Birefringence of Ca2AuBrO2 (R-3m) as a function of biaxial strain in the (0001) plane

This search uses r2SCAN in the unnamed code to find out at which biaxial strain in the (0001) plane the birefringence of Ca2AuBrO2 (R-3m) comes to -0.078, within 0.002. For this, the options are -4.5, -3, -1.5 and 0 %, with nothing outside that list.

At 0 %, the first result is -0.039.

Run one used an extreme setting, and its value was too high. That leaves settings on one side only, and −1.5 % comes next, giving -0.052.

By a linear estimate from the last two points, the target sits at about −4.5 %. The run at −4.5 %, the closest available, gives -0.078.

That falls within tolerance, which finishes the search in three runs.